At which pressure does the effective electron mass of TlPbI3 (cubic perovskite) come to 0.12 mₑ, within 0.01 mₑ? PW91 calculations in PySCF were used to find out. The structures were not relaxed in these runs. They had been relaxed earlier with PBE. The calculations could be set up at 0, 2, 4 and 6 GPa and at no other settings.

The first run, at 4 GPa, gave 0.09 mₑ.

Too low. A further run at 2 GPa was made to establish the direction and returned 0.12 mₑ. This was within the tolerance, and the search ended after two runs.